## Crystals that contain aluminium: search for a crystal with the required formation energy

Which of 13 crystals that contain aluminium has a formation energy of −1.76 eV/atom, within 0.08 eV/atom? Candidates were calculated one at a time using SevenNet-l3i5 in SevenNet 0.13.0. The volume per atom of each candidate was already known from earlier calculations and is listed below.

| candidate | volume per atom (Å³) |
|---|---|
| Al5InAs4P2 (Pmm2) | 23.5 |
| Al2SnO5 (P-1) | 10.9 |
| Gd2TiAlO6 (Fm-3m) | 11.1 |
| Ti2Al5Co2Rh5 (P4mm) | 13.5 |
| Sc6AlN7 (C2/m) | 11.1 |
| Mn3AlC (Pm-3m) | 11.0 |
| AlGa2In2As5 (R3m) | 26.1 |
| Y2Sc2AlN5 (R3m) | 12.2 |
| AlInCu2Se4 (I-4) | 23.7 |
| AlGa2Cd3Bi3Te3 (Cm) | 35.0 |
| Al8Cu2PtRu (C2) | 15.5 |
| Al5GaSbAs5 (Pm) | 24.8 |
| BaAl2Ga2 (C2/m) | 23.4 |

For crystals that contain aluminium, earlier results indicated that the formation energy was mostly higher where the volume per atom was larger. The search made use of this.

The initial candidate, Al5GaSbAs5, yielded a formation energy of −0.41 eV/atom.

The value was above the target. Y2Sc2AlN5 followed, with a smaller volume per atom of 12.2 Å³, and yielded −1.59 eV/atom.

Since the value exceeded the target, Al2SnO5 was chosen for its smaller volume per atom of 10.9 Å³. The result was −2.39 eV/atom.

Since the value fell short of the target, Sc6AlN7 was chosen for its larger volume per atom of 11.1 Å³. The result was −1.80 eV/atom.

The result met the target of −1.76 eV/atom within the tolerance, so this was the crystal being sought.